## The density of states near the Fermi level of crystals that contain titanium and the search for a match

Can one of 12 crystals that contain titanium reach a density of states near the Fermi level of 0.65 states/eV per atom? A match within 0.03 states/eV per atom counts. We test candidates one after another with PBEsol, run in VASP. Past calculations have worked out the mean nearest-neighbour distance for each of these crystals. The table below collects them.

```
candidate,mean nearest-neighbour distance (Å)
ZrTiSe4 (I-4m2),2.5587
TiMoN2 (Pmm2),2.1305
TiAlRu2 (Heusler),2.6091
TiTaNbN3 (Imm2),2.1333
Ti3MoSi2Ge2 (Pmm2),2.6249
TiP2 (P6/mmm),2.4969
Ti2Ru3W (P4/mmm),2.6208
TiMnSi2 (P2_1),2.3619
Ti4MoAs4C (P3m1),2.4666
Ti3PdSi4 (Pm),2.4598
Hf2Ti2MoN5 (I4mm),2.1357
Ti3Ag (Cu3Au type),2.8512
```

Earlier results for crystals that contain titanium show a pattern. Those with a larger mean nearest-neighbour distance mostly have a higher density of states near the Fermi level. This guides the choice of the next candidate. The search begins with TiTaNbN3. The calculation gives 0.42 states/eV per atom. That is too low. So the next crystal should have a larger mean nearest-neighbour distance. We pick TiMnSi2, with 2.3619 Å. It gives 0.64 states/eV per atom. That is close enough to 0.65 states/eV per atom. The search among the crystals ends here.